We look among 13 crystals of space group P-6m2 for one with a density of 5.755 g/cm³, to within 0.200 g/cm³. Each candidate is calculated separately with MACE-MPA-0+D3(BJ) in MACE 0.3.16. The table below gives the known mean atomic mass of each candidate.

```
candidate   mean atomic mass (u)
Y2GaInS6                      55
Y2GaInSe6                     84
Ga2SeS                        63
GaS                           51
Sc2AlBiO6                     42
K3BrCl2                       45
SiC                           20
Lu2AlGaO6                     54
GaTe                          99
ScAlAg2O4                     44
AlGaB2N4                      22
CsRbNi2Cl6                    55
WMoTe2Se2                    115
```

Earlier results for crystals of space group P-6m2 show that those with a higher mean atomic mass mostly have a higher density. We use this to guide the choice of the next candidate.

We start with SiC. It gives 3.136 g/cm³. The result falls short, so we pick Ga2SeS, with a higher mean atomic mass of 63 u. Its result is 4.420 g/cm³. A straight line through the last two results suggests a mean atomic mass near 108 u. WMoTe2Se2, at 115 u, is the nearest remaining candidate and yields 8.573 g/cm³. The last two results, joined by a straight line, indicate a mean atomic mass of about 80 u. The next candidate is therefore Y2GaInSe6, whose mean atomic mass of 84 u is closest, and the calculation gives 5.106 g/cm³. According to a straight line through the two most recent results, the target corresponds to a mean atomic mass of about 90 u. The candidate closest to this value is GaTe, with 99 u, and it produces 5.651 g/cm³. That meets the requirement, and this crystal is the one the search was after. The search took five runs.